Locating the pressure at which Hf3C2 (P6_3/mmc) reaches a target lattice parameter a

Using VASP with r2SCAN, we locate the pressure at which Hf3C2 (P6_3/mmc) reaches a lattice parameter a of 3.23 Å to within 0.01 Å. The available settings are limited to 0, 1.5, 3 and 6 GPa.

At 0 GPa, the first calculation yields 3.27 Å. The current value is too high. Since pressure usually shortens the lattice parameters, the next run uses 1.5 GPa and gives 3.26 Å.

A straight line through the last two runs reaches the target at about 6.0 GPa. The nearest available setting is 6 GPa, which gives 3.23 Å. The search therefore ends after three runs, since the result falls within the tolerance.

The following table collects every run from this section, in the order of execution.

```
pressure (GPa)  a (Å)
0                3.27
1.5              3.26
6                3.23
```